The task is to find the biaxial strain in the (001) plane at which the density of Bi (Cmce) reaches 10.803 g/cm³, within 0.009 g/cm³, using PET-OMat-S calculations in UPET 0.3.1. Runs are possible at -1, -0.5, 0, +0.5 and +1 % only, so the answer has to be one of these settings.

Starting at 0 %, the calculation gives 10.722 g/cm³.
The value so far is too low. Since stretching a crystal usually lowers its density, the next setting is −1 %, which gives 10.808 g/cm³.
With this value inside the tolerance, the search stops after two runs.
For exactly 10.803 g/cm³, interpolation between the runs gives about −0.942 %.